# Search over biaxial strain in the (001) plane for a target minimum optical phonon frequency of HfNiSi (half-Heusler)

The aim is a minimum optical phonon frequency of 241.28 cm⁻¹ for HfNiSi (half-Heusler), within 0.50 cm⁻¹, and the biaxial strain in the (001) plane needed for it is determined by calculation (PW91, SIESTA). The runs are limited to -2.25, -1.5, -0.75 and 0 %, and no other settings can be calculated.

A first run was made at 0 %, giving 233.31 cm⁻¹. As the value from the first run, made at the edge of the available settings, was too low, only settings on one side are left to be considered. The run with -0.75 % gives 238.53 cm⁻¹. The direction of the last step was correct, but it did not go far enough. At -1.5 %, further on, 241.43 cm⁻¹ was obtained. This agrees with the target of 241.28 cm⁻¹ within the tolerance. The search is therefore completed, after three runs. By interpolation between the runs, a value of exactly 241.28 cm⁻¹ is expected at about -1.461 %.